**Finding the biaxial strain in the (100) plane at which LiC (Immm) reaches a chosen minimum direct gap**

To see at which biaxial strain in the (100) plane LiC (Immm) attains a minimum direct gap of 5.439 eV, within 0.005 eV, we run a sequence of calculations with PBE0@PBE in GPAW. For the structures themselves we relied on a previous relaxation with PBE. The calculations are limited to a fixed set of settings, namely -2.25, -1.5, -0.75 and 0 %, and no values in between are available.

The first calculation is done at 0 %. It gives 5.365 eV. The first run used a setting at one end of the available range, and its value came out too low. Only settings on one side remain, so the next run uses −1.5 %. It gives 5.442 eV.

This is within the tolerance, and the search is complete after two runs. An interpolation between the runs places exactly 5.439 eV at roughly −1.442 %.